The task is to find which of 11 crystals that contain tin has a band gap of 2.493 eV, to within 0.100 eV. The band gap is calculated for one candidate at a time with rSCAN in GPAW 26.7.0. Structural relaxation was carried out separately, with PBE, prior to these calculations.

For guidance, the mean atomic mass of each candidate, already known, is tabulated below.

| candidate | structure | mean atomic mass (u) |
|---|---|---|
| ZrGeSn2O8 | I-4 | 44.1 |
| SiGe2SnO8 | C2 | 35.0 |
| GeSn | zinc blende | 95.7 |
| HfSi2SnO8 | Immm | 40.1 |
| Ge7Sn | Cm | 78.4 |
| CdSnF4 | R-3m | 51.2 |
| RbSnBr3 | cubic perovskite | 88.8 |
| KScHfSnO6 | Pm | 47.7 |
| CsSnBr3 | cubic perovskite | 98.3 |
| ZnGeSn2O4 | Cm | 54.9 |
| Si7Sn | P-43m | 39.4 |

In crystals that contain tin, earlier calculations show the band gap tending to be smaller when the mean atomic mass is higher. Candidates are chosen with this in mind.

1. The first candidate is GeSn, with a band gap of 0.000 eV.
2. This is below the target, so a crystal with a lower mean atomic mass was chosen next: KScHfSnO6, whose mean atomic mass is 47.7 u. It gives 3.100 eV.
3. The straight line through the two latest results meets the target at a mean atomic mass of about 57.1 u. Among the remaining crystals ZnGeSn2O4, with 54.9 u, is closest, and its result is 1.549 eV.
4. From the last two results, a linear estimate puts the target at a mean atomic mass of roughly 50.5 u. Among those left, CdSnF4 is nearest with 51.2 u. It yielded 2.453 eV.

The search is complete after four runs: CdSnF4, with a value of 2.453 eV.